The aim is to find, among 11 crystals of space group P-6m2, one with a maximum zone-centre phonon frequency without LO shift of 192 cm⁻¹, within 6 cm⁻¹. Candidates are calculated one by one with PET-MAD-S 1.6 in UPET.

Earlier calculations provide these volumes per atom for the candidates:

```
candidate  volume per atom (Å³)
LiY6Sc                     30.5
K2ZnCdBi2                  34.7
Ba2Au2CS                   23.8
Rb4PF                      33.3
TaRuGe                     15.3
Hf7Nb2                     21.1
Ba2Cu2CS                   20.7
ZnCdSi                     18.8
Al3In                      18.5
Ba2Ag2CS                   24.1
Ta4NbC5                    11.6
```

Among crystals of space group P-6m2, earlier results link a larger volume per atom to a lower maximum zone-centre phonon frequency without LO shift in most cases. The search uses this.

For TaRuGe, the first candidate, the maximum zone-centre phonon frequency without LO shift comes out as 243 cm⁻¹. This is too high, so the next candidate has a larger volume per atom: Al3In, at 18.5 Å³. It gives 315 cm⁻¹. The result for Al3In moved away from the target, against the rule of thumb, so the volume per atom is not all that counts. The search goes on. A larger volume per atom should lower the result, so Ba2Ag2CS (24.1 Å³) follows and gives 233 cm⁻¹. Too high, so the search moves to a larger volume per atom and takes Rb4PF (33.3 Å³), which yields 191 cm⁻¹. This crystal is the one sought, and the search ends.